The task: find, among 9 single layers, a crystal whose ionisation energy equals 5.79 eV to within 0.08 eV. LDA calculations in Quantum ESPRESSO handle one candidate at a time. Before these calculations, r2SCAN+D3(BJ) relaxes the crystal structures.

For each candidate, the table gives the band gap known from earlier calculations.

| candidate | band gap (eV) |
|---|---|
| GaS | 2.40 |
| WSe2 | 1.56 |
| PtO2 | 1.65 |
| TiZnAs2S8 | 0.38 |
| YCl3 | 4.83 |
| WMoTe2S2 | 1.27 |
| WMoSe2S2 | 1.60 |
| Bi2S3 | 0.98 |
| Sb2Te3 | 0.66 |

We let earlier results guide the choice: for single layers, the ionisation energy is mostly higher where the band gap is larger.

WMoTe2S2 comes first. Its ionisation energy is 5.32 eV. The value lies below the target, so the next candidate has a larger band gap: PtO2 at 1.65 eV, giving 7.25 eV. Fitting a straight line to the last two results places the target at a band gap of about 1.36 eV. WSe2, at 1.56 eV, is the closest of those left, and its result is 5.41 eV. We need a larger band gap and take WMoSe2S2, with 1.60 eV. It returns 5.74 eV. The result satisfies the target 5.79 eV, so the search ends here. It takes four runs.